Aim: a crystal among 14 crystals of space group P3m1 with a maximum zone-centre phonon frequency without LO shift of 758.64 cm⁻¹, within 10.00 cm⁻¹. Method: LDA in CP2K, one candidate at a time.

Known beforehand is the mean atomic mass of each candidate, as listed here:

\begin{tabular}{lr}
\hline
candidate & mean atomic mass (u) \\
\hline
Ga3SbPN & 62.65 \\
GaIn3Se4 & 91.26 \\
Al3BiSbAs & 81.10 \\
Al3SbAs2 & 58.76 \\
Ga4TeSe2S & 74.56 \\
AlGa2As3 & 65.20 \\
AlGa2N3 & 34.74 \\
TiSnTeS3 & 65.06 \\
Al2SbP & 51.67 \\
ZnCdHgS3 & 79.09 \\
In4TeSeS2 & 91.25 \\
In2AsP & 83.88 \\
ZnPb2SeS2 & 103.81 \\
Bi2SbS3 & 105.98 \\
\hline
\end{tabular}

I guide the choice by a trend seen in earlier results for crystals of space group P3m1: those with a higher mean atomic mass mostly have a lower maximum zone-centre phonon frequency without LO shift.

1. For the first candidate, Ga4TeSe2S, the result is 317.48 cm⁻¹.
2. Too low. The next candidate has a lower mean atomic mass: AlGa2N3 (34.74 u). The result is 763.24 cm⁻¹.

This is the crystal sought. The search is complete.